The task is to find, among 14 films that contain silicon, one with an electron affinity of 4.51 eV, to within 0.07 eV. Each candidate is calculated separately with r2SCAN in the unnamed code. The crystal structures were relaxed beforehand with PBEsol, a different method from the one used for the values here. Values of the band gap for all candidates, known from earlier calculations, are given here.

```
candidate          crystal structure                     film  band gap (eV)
Sc2Si2O7(110)                   C2/m                    5.1 Å            4.3
SiGe2C(11-20)                   P3m1                    8.8 Å            0.1
Si5Ge4C(100)                    Imm2                    3.7 Å            0.8
TaSiC2(11-20)                   P3m1                    6.4 Å            0.3
Si4GeC(11-20)                   P3m1                    3.6 Å            0.7
Si2Ge3Sn(11-20)                 P3m1          6.1 Å, H-capped            1.7
Si3GeC(010)                       Cm                    7.1 Å            0.1
TiSiN2O(010)                      Cc                    5.8 Å            2.3
Hf2TiSi3C6(11-20)                  –  10 Å, Ti at the surface            0.8
Si5Ge3C2(010)                     Cm                    7.1 Å            0.3
SiGe2Sn(11-20)                  P3m1          6.2 Å, H-capped            2.1
TaSi3C4(11-20)                  P3m1                    6.3 Å            0.7
SiGe2Pb(11-20)                  P3m1                    4.2 Å            0.5
HfSiO4(100)                   Pmn2_1                    8.9 Å            3.7
```

Earlier data on films that contain silicon show a tendency that helps here. Those with a larger band gap mostly have a smaller electron affinity, and the next candidate is chosen accordingly. For Si3GeC(010), the first candidate, the calculated electron affinity is 4.87 eV. Because this is too high, we try Si4GeC(11-20), which has a larger band gap (0.7 eV), and obtain 4.40 eV. That is too low, so the next candidate has a smaller band gap: SiGe2Pb(11-20), with 0.5 eV. It gives 4.52 eV. The search ends with this crystal, after three runs.